Task: find which of 9 crystals that contain nickel has a density of 8.429 g/cm³, within 0.200 g/cm³. The density is calculated for one candidate at a time with TM in VASP.

The mean atomic mass is available for all candidates beforehand:

\begin{tabular}{lr}
\hline
candidate & mean atomic mass (u) \\
\hline
TiAl2Ni (P4/mmm) & 40.13 \\
InNiSn (half-Heusler) & 97.41 \\
InNiSb (half-Heusler) & 98.42 \\
TiNi (Pmma) & 53.28 \\
Ni5AuSn6 (R-3) & 100.22 \\
NbNi (Pmma) & 75.80 \\
Al5Ni (I4/mcm) & 32.27 \\
CaNi2Ge2 (I4/mmm) & 60.54 \\
Nb2NiPt (Pmm2) & 109.90 \\
\hline
\end{tabular}

Earlier results for crystals that contain nickel indicate that those with a higher mean atomic mass mostly have a higher density, and the search uses this. Al5Ni comes first and gives 3.519 g/cm³. This is too low, so the next candidate has a higher mean atomic mass: InNiSn, with 97.41 u. It gives 8.464 g/cm³. With this crystal the target 8.429 g/cm³ is met, and the search ends after two runs.